## BaTiO3 (cubic perovskite): the strain along [111] under uniaxial stress required for a given mean nearest-neighbour distance

What strain along [111] under uniaxial stress brings the mean nearest-neighbour distance of BaTiO3 (cubic perovskite) to 2.1564 Å, within 0.0010 Å? This was settled by calculations with rigid-ion Morse, using LAMMPS. No runs can be made at settings other than -3, -1.5, 0, +1.5 and +3 %.

First, a run at +3 % was made, giving 2.1752 Å.

It is known that stretching a crystal usually moves its atoms apart. With the current value too high, the search was therefore moved to +1.5 %, where 2.1709 Å was found.

A straight line through the last two results gives about −3.6 % for the target. The nearest available setting is −3 %, which gave 2.1477 Å.

By a linear estimate through the last two runs, about −1.3 % would be needed. At −1.5 %, the nearest setting available, 2.1571 Å was obtained.

The target of 2.1564 Å is met within the tolerance, so no further runs were needed.